The question is which of 10 crystals of space group P2 reaches a band gap of 1.6 eV, within 0.1 eV. I compute the candidates one by one with PBE in GPAW. The mean nearest-neighbour distance of each candidate is known from earlier calculations and is listed below.

| candidate | mean nearest-neighbour distance (Å) |
|---|---|
| MgCuW2O8 | 1.88 |
| ZrHfTiGeO8 | 1.95 |
| HfSiSnO6 | 1.78 |
| TaVTe4Se4 | 2.70 |
| ZrHf2TiO8 | 2.02 |
| SiSnS4 | 2.23 |
| GeSn | 2.81 |
| BaCaAl7Ga | 2.81 |
| ZrHfTi2O8 | 1.96 |
| HfSiGeS6 | 2.20 |

Earlier results for crystals of space group P2 show that those with a larger mean nearest-neighbour distance mostly have a smaller band gap. I used this to choose among the candidates.

1. I start with GeSn, whose band gap comes out at 0.0 eV.
2. To bring the value up, I pick SiSnS4, with a smaller mean nearest-neighbour distance (2.23 Å), and get 1.5 eV.

This is the crystal I was looking for.